This entry seeks the biaxial strain in the (111) plane at which CsCaH3 (cubic perovskite) has an electronic permittivity of 3.80. A deviation of 0.01 is accepted. The runs use LDA in the unnamed plane-wave code. The permitted settings are -1, 0, +1 and +2 %. Runs at other settings are not possible.

At −1 % the result is 3.88.

The opening run used the extreme setting at one end. Its value lay above the target. The remaining candidates all lie on one side of it. Of these, 0 % comes next. It yields 3.84.

A straight line through the two latest points reaches the target at roughly +1.0 %. The setting +1 % comes closest. The run there gives 3.80.

This value counts as a match for the target of 3.80. The search ends here.